For SiO2 (P3_221), which biaxial strain in the (0001) plane gives a band gap of 6.184 eV, within 0.004 eV? I find out by running MS2 calculations in GPAW. Before these calculations, I relaxed the crystal structures with a different method, PBE. You can choose among -1.5, -1, -0.5 and 0 %, since these are the settings at which runs can be done.

At 0 %, the first result is 6.104 eV. My first run already used a setting at one end of the range, and its value came out too low. That leaves only settings on one side, so I try -0.5 % next. It gives 6.132 eV. According to a linear estimate from the last two runs, about -1.43 % should hit the target. The nearest available choice is -1.5 %. It yields 6.186 eV. That is within the tolerance, which ends the search.